# The volume per atom of TiNi3Ru3W (Pmm2) as a function of the biaxial strain in the (100) plane

At what biaxial strain in the (100) plane does the volume per atom of TiNi3Ru3W (Pmm2) come to 13.524 Å³, within a tolerance of 0.020 Å³? This is settled by calculations at the PBE level in VASP. Calculations are, however, available only at 0, +1.5, +3 and +4.5 %, so the answer must be drawn from these settings alone.

We begin at 0 %, which gives 13.151 Å³.

Because stretching a crystal usually gives it more volume, a value that is too low indicates which side of the range to explore. The next run, at +1.5 %, yields 13.294 Å³.

Drawing a straight line through the two most recent results, one expects the target at roughly +3.9 %. At +4.5 %, the nearest available setting, the value is 13.520 Å³.

The result lies within the tolerance, so no further runs are needed.